For La2MnSnO6 (C2/m), which strain along [100] under uniaxial stress gives a transverse strain of −0.295 %, within 0.060 %? I find out by running PET-OMat-S calculations in UPET. Keep in mind that the calculations cover just -2, -1, +1 and +2 %. Values in between were not computed.

At +2 %, the first result is −0.540 %.

The value so far is too low. Since a crystal that is stretched in one direction usually shrinks across it, I know which side to search on, and I try −1 % next. It gives 0.283 %.

The linear estimate from the last two runs is about +1.1 %. I use +1 %, the nearest available setting, which gives −0.276 %.

This is within the tolerance of the target, so I stop here after three runs.